The aim is to identify the share of Ge replaced by C for which the density of SiGe2Sn (R3m) equals 5.30 g/cm³ to within 0.03 g/cm³. This is addressed by calculations with UPET at the PET-OMAD-S level. Runs are possible at 0, 25, 50, 75 and 100 % only, and no other settings were considered.

At 75 %, a value of 5.38 g/cm³ is obtained.
As the value is too high and one run gives no indication of the direction to take, the calculation is repeated at 100 %, yielding 5.43 g/cm³.
Assuming a linear dependence between the last two points, the target would be reached at about 35 %. At 25 %, the nearest setting available, 5.09 g/cm³ is obtained.
The target lies between the results at 25 % and 75 %, so the next calculation is carried out at 50 %, giving 5.24 g/cm³.
The results for 50 % and 75 %, two adjacent settings, lie on either side of 5.30 g/cm³, and both lie outside the tolerance. 50 % gives the closest value, 5.24 g/cm³. A linear estimate between the two results places the target at about 61 %.

The runs are summarized below in chronological order.

```
share replaced (%)  density (g/cm³)
75                             5.38
100                            5.43
25                             5.09
50                             5.24
```